This memo covers a search through 12 crystals with the cubic perovskite structure that contain oxygen for an elastic constant C11 of 266.1 GPa, with a tolerance of 3.0 GPa. I run PBE calculations in GPAW on one candidate at a time. The table below lists the formation energy of each candidate from earlier calculations.

| candidate | formation energy (eV/atom) |
|---|---|
| BaRuO3 | −1.7192 |
| CaSiO3 | −2.7287 |
| SrHfO3 | −3.2905 |
| SrNbO3 | −2.8423 |
| YAlO3 | −3.1494 |
| SrZrO3 | −3.2619 |
| TiGeO3 | −1.9618 |
| AlInO3 | −1.7718 |
| GeSiO3 | −1.6318 |
| BaIrO3 | −1.4571 |
| SrTiO3 | −3.1203 |
| PbZrO3 | −2.4394 |

Earlier results for crystals with the cubic perovskite structure that contain oxygen show that those with a higher formation energy mostly have a lower elastic constant C11. This relation guides the choice among the candidates.

I began with BaIrO3. Its elastic constant C11 comes out as 220.4 GPa. Below the target, so next comes PbZrO3, whose formation energy is lower at −2.4394 eV/atom. It gives 295.5 GPa. The straight line through the last two results meets the target near a formation energy of −2.0549 eV/atom, so I ran TiGeO3, whose formation energy of −1.9618 eV/atom is the closest left. It gives 311.4 GPa. The rule of thumb fails for TiGeO3, whose result is further from the target. I note that formation energy is not decisive and go on. Since the result is above the target, I picked a crystal with a higher formation energy: BaRuO3, at −1.7192 eV/atom. It gives 266.4 GPa. That matches the target of 266.1 GPa, and the search ends after four runs.